## Search of crystals that contain cadmium by band gap

Task: among 11 crystals that contain cadmium, find one with a band gap of 2.890 eV, within 0.100 eV. Each candidate is calculated in turn with HSE06 in VASP. The geometries used here were relaxed with another method, PBEsol.

The candidates and their known mean atomic mass are listed here.

```
candidate   structure  mean atomic mass (u)
La2MnCdO6         R-3                  54.1
CaZnCdO3         P3m1                  44.3
Zn5CdS6          P3m1                  52.6
ZnBeCdTe3          Cc                  94.9
BaCdPF         P4/nmm                  74.9
ZnCd5SeS5          P2                  72.2
CdCu2PbTe4      I-42m                 119.6
TiCdAs2           R3m                  77.5
CdHg5Sb4        P-42m                 160.2
CdRh2O4        spinel                  54.6
MgCdTeSe         P3m1                  85.8
```

Earlier results for crystals that contain cadmium help here. In these, the band gap is mostly smaller when the mean atomic mass is higher.

The calculation for ZnCd5SeS5 comes first. It gives a band gap of 2.176 eV. The value is too low. A lower mean atomic mass should help, so we try Zn5CdS6 (52.6 u). It gives 2.901 eV. The result meets 2.890 eV. This is the crystal we sought, found after two runs.